Our aim is a density of 8.42 g/cm³ for Nb2N (P-31m), within 0.02 g/cm³, by choosing the share of N replaced by C. We find the right setting through PBEsol calculations done with GPAW. Only the following settings can be computed: 0, 33.3, 66.7 and 100 %.

At 100 %, the first calculation yields 8.00 g/cm³. Since the first run sat at an extreme setting and gave too low a value, only one direction is left to search. The next run used 33.3 %. It gave 8.30 g/cm³. By a linear estimate through the last two runs, the target lies near 7 %. The run at 0 %, the nearest available setting, gives 8.43 g/cm³. That lies close enough to the target of 8.42 g/cm³, and the search is complete after three runs.